**Target mean nearest-neighbour distance for Mn2Ni5Pt (P4/mmm), varying the strain along [100] under uniaxial stress**

The question is at which strain along [100] under uniaxial stress the mean nearest-neighbour distance of Mn2Ni5Pt (P4/mmm) comes to 2.476 Å, within 0.001 Å. It is settled by PBEsol calculations run in VASP 6.6.1. We can run at -3, -2, -1 and 0 %, nothing in between.

First run at 0 % gives 2.492 Å.

Stretching a crystal usually moves its atoms apart. With the current value too high, that points to -2 %, which gives 2.476 Å.

This is within the tolerance, so the search ends.